The task is to find which of 9 films that contain scandium has a band gap of 4.6 eV, within 0.2 eV. The band gap is calculated for one candidate at a time, with r2SCAN in VASP 6.6.1. For each candidate, the mean nearest-neighbour distance is already known from previous calculations. The table collects these values.

```
candidate	crystal structure	film	mean nearest-neighbour distance (Å)
YSc5N6(010)	Cmmm	20.4 Å	2.2310
LuScAlN3(010)	Imm2	6.8 Å	2.1542
ScAlO3(11-20)	R3c	10.1 Å	1.8958
ScNiSb(110)	half-Heusler	8.5 Å	2.5301
ScInO3(11-20)	P3m1	8.4 Å	2.0455
Sc2O3(0001)	P-3m1	5.6 Å	2.1240
ScAl5N6(010)	C2/m	8.8 Å	1.9462
ScAl2InN4(11-20)	P3m1	8.3 Å	1.9066
ScTaN2(11-20)	P6_3/mmc	7.6 Å	2.0965
```

Within films that contain scandium, the band gap is mostly smaller where the mean nearest-neighbour distance is larger. This rule from earlier results directs the search.

Candidate 1 is YSc5N6(010), with a band gap of 0.4 eV.

The value is below the target. The next candidate should have a smaller mean nearest-neighbour distance. ScAlO3(11-20) has 1.8958 Å, and it gives 4.4 eV.

The target of 4.6 eV is reached within the tolerance. This crystal is the answer, found after two runs.